Required biaxial strain in the (010) plane for a target minimum direct gap in WSnO4 (Pnna)

Task: find the biaxial strain in the (010) plane at which the minimum direct gap of WSnO4 (Pnna) reaches 1.57 eV, within 0.04 eV. Calculations use r2SCAN in VASP 6.6.1. Results can be obtained only for -2.4, -1.2, 0, +1.2 and +2.4 %.

Start at -2.4 %. Result: 0.95 eV. The first run used a setting at the end of the range. Its result was too low. Only settings on one side remain. The next run uses 0 %. It gives 1.37 eV.

A linear estimate puts the target near +1.1 %. The run at +1.2 %, the nearest available, gives 1.57 eV. The result is close enough to 1.57 eV. The search ends here, after three runs.